# Finding the pressure that gives BaSrTi2O6 (Pm) the wanted band gap

The aim here is to find the pressure at which BaSrTi2O6 (Pm) has a band gap of 2.023 eV, within 0.010 eV. The calculations use PBE in Quantum ESPRESSO. We only have calculations at 0, 2, 4 and 6 GPa, so those are the settings to choose from.

Starting at 0 GPa, we get 2.223 eV. An extreme setting was tried first. The value there is too high. Only one direction is left open. Setting 2 GPa is run next. It yields 2.139 eV. Going by a straight line through the last two runs, the target should be at about 4.8 GPa. Running at the nearest setting, 4 GPa, gives 2.072 eV. A straight line through the last two runs reaches the target at about 5.5 GPa. The nearest available setting is 6 GPa, which gives 2.017 eV. That result is within the tolerance, which ends the search.